Using PBE in VASP, we go through 12 germanium interstitials one by one, looking for a defect formation energy of 2.8 eV within 0.1 eV. From earlier calculations, the maximum shift of a host atom is already known for every candidate:

\begin{tabular}{lrrr}
\hline
candidate & crystal structure & defect & max. shift of a host atom (Å) \\
\hline
Si3Ge3N8 & P-6 & Ge interstitial, cell of 29 atoms & 0.08 \\
In2Ge2O7 & C2/m & Ge interstitial, cell of 34 atoms & 0.81 \\
Hf4Ni4Si3Ge & P-43m & Ge interstitial, cell of 25 atoms & 0.16 \\
SiGe3O8 & C2 & Ge interstitial, cell of 25 atoms & 1.65 \\
Si4Ge5Sn2C & Cm & Ge interstitial, cell of 25 atoms & 0.46 \\
BaSrZn2Ge2 & P-6m2 & Ge interstitial, cell of 25 atoms & 1.52 \\
Si7Ge & P-4m2 & Ge interstitial, −3\% biaxial strain in the (001) plane, cell of 33 atoms & 1.39 \\
Ge3N4 & P6\_3/m & Ge interstitial, cell of 29 atoms & 0.06 \\
Si3Ge & R3 & Ge interstitial, cell of 25 atoms & 1.45 \\
Mg2SiGeO6 & R3 & Ge interstitial, cell of 41 atoms & 0.49 \\
Si6Ge7Sn & R3m & Ge interstitial, cell of 43 atoms & 1.79 \\
Ge & diamond & Ge interstitial, cell of 33 atoms & 0.14 \\
\hline
\end{tabular}

For germanium interstitials, earlier calculations suggest that the maximum shift of a host atom and the defect formation energy tend to move in opposite directions: a larger maximum shift of a host atom mostly means a lower defect formation energy. That guides which candidate to try. We start with the Ge interstitial in Si6Ge7Sn, which gives a defect formation energy of 2.5 eV. Too low a value calls for a smaller maximum shift of a host atom. The candidate the Ge interstitial in SiGe3O8, with 1.65 Å, is calculated next and gives 1.9 eV. The step to the Ge interstitial in SiGe3O8 went against expectations and away from the target. The maximum shift of a host atom alone does not decide the outcome, and we continue from here. Since the result is too low, a candidate with a smaller maximum shift of a host atom is chosen. The Ge interstitial in Si7Ge has a maximum shift of a host atom of 1.39 Å and gives 3.4 eV. Drawing a straight line through the last two points, the target should sit at a maximum shift of a host atom near 1.49 Å. The closest remaining candidate is the Ge interstitial in BaSrZn2Ge2 at 1.52 Å, which gives 1.2 eV. The linear estimate from the last two results is a maximum shift of a host atom of about 1.43 Å. We take the Ge interstitial in Si3Ge, at 1.45 Å the nearest one left, and get 2.8 eV. That fits the target of 2.8 eV, so this crystal is the answer.